We look among 15 crystals of space group P6_3/mmc for one with a Young's modulus of 159 GPa, within 10 GPa. The Young's modulus is calculated for one candidate at a time, with PBEsol in Quantum ESPRESSO.

Earlier calculations give the volume per atom of each candidate:

| candidate | volume per atom (Å³) |
|---|---|
| NaAuTe | 26.1 |
| Pd | 14.6 |
| Nb2SiAs | 17.1 |
| Hf2SN2 | 14.0 |
| CaMoN2 | 11.0 |
| LiH | 9.2 |
| GaHgO2 | 13.0 |
| KO | 17.4 |
| HfC | 14.5 |
| La | 34.4 |
| MgCl2 | 25.6 |
| ZnMoN2 | 9.6 |
| InCuO2 | 13.6 |
| CsF | 31.6 |
| NaNbSe2 | 20.0 |

In earlier results for crystals of space group P6_3/mmc, a lower Young's modulus mostly comes with a larger volume per atom. Candidates are chosen with this in mind. For HfC, the first candidate, the Young's modulus is 199 GPa. This is too high, so a crystal with a larger volume per atom is next: KO, with 17.4 Å³. It gives 43 GPa. A straight line gives about 15.2 Å³ for the volume per atom. Among the remaining crystals, Pd (14.6 Å³) is nearest. The result is 136 GPa. The search found no matching crystal. Judging by the results and the guiding rule, the wanted volume per atom lies between 14.5 Å³ and 14.6 Å³. The untried candidates all fall outside these limits. Of the computed crystals, Pd came nearest, at 136 GPa.